Finding the strain along [0001] under uniaxial stress at which RbLaS2 (R-3m) reaches a chosen uniaxial stress

The aim here is to find the strain along [0001] under uniaxial stress at which the uniaxial stress of RbLaS2 (R-3m) reaches −0.791 GPa, within 0.080 GPa. This is done with calculations using PBEsol in VASP 6.6.1. Only a fixed set of settings is available for the runs, namely -1.6, -0.8, +0.8 and +1.6 %.

The first run, at +0.8 %, gives 0.402 GPa. At this stage the value is too high. Since more stretching needs more tensile stress, the search moved to −0.8 %, and the calculation there gave −0.400 GPa. A straight line through the last two runs reaches the target at about −1.58 %. The nearest setting available is −1.6 %, which gives −0.796 GPa. This result is close enough to the target of −0.791 GPa, and the search stops after three runs.